### Finding the pressure that gives NbAlRu2 (Heusler) the wanted product of resistivity and mean free path

This entry tracks the search for the pressure that brings the product of resistivity and mean free path of NbAlRu2 (Heusler) to 79.880 ×10⁻¹⁶ Ω m², within 0.200 ×10⁻¹⁶ Ω m², using PBEsol calculations in Quantum ESPRESSO. Runs exist for 0, 1.5, 3 and 4.5 GPa and for no other settings.

We start at 0 GPa, which gives 82.267 ×10⁻¹⁶ Ω m². An extreme setting was tried first. The value there is too high. Only one direction is left open. Setting 3 GPa is run next. It yields 78.749 ×10⁻¹⁶ Ω m². A linear estimate from the last two runs points to about 2.0 GPa. We use 1.5 GPa, the closest setting available, and get 79.771 ×10⁻¹⁶ Ω m². That is within the tolerance, so the search stops here.